The task here is to find, among 12 crystals of two elements, a crystal whose minimum direct gap is 1.283 eV within 0.200 eV. Each candidate is calculated in turn with revPBE+D3(BJ) in CP2K.

We begin from the volume per atom of the candidates, taken from earlier calculations and given in the table that follows.

| candidate | volume per atom (Å³) |
|---|---|
| CdSe (wurtzite) | 28.4 |
| ZnF2 (fluorite) | 10.9 |
| ZnSe (P4/nmm) | 20.4 |
| Al2O3 (Cmcm) | 8.1 |
| SrS (rock salt) | 26.8 |
| AlN (WC type) | 8.6 |
| ZnS (zinc blende) | 19.1 |
| BN (wurtzite) | 5.8 |
| Ga2S3 (R-3c) | 17.8 |
| LiBr (rock salt) | 19.1 |
| Na2O (Pn-3m) | 21.0 |
| SrO (rock salt) | 17.5 |

To guide the choice, we rely on earlier results for crystals of two elements: in these, a larger volume per atom is mostly found together with a smaller minimum direct gap.

1. Starting with ZnS, we obtain a minimum direct gap of 2.322 eV.
2. This is too high, so the next candidate should have a larger volume per atom. We take Na2O, with a volume per atom of 21.0 Å³, and obtain 0.792 eV.
3. If the value changed linearly with the volume per atom, the target would lie at about 20.4 Å³. Of the candidates still open, ZnSe (20.4 Å³) is the closest, and it gives 1.307 eV.

The result agrees with the target within the tolerance, so the search ends with this crystal.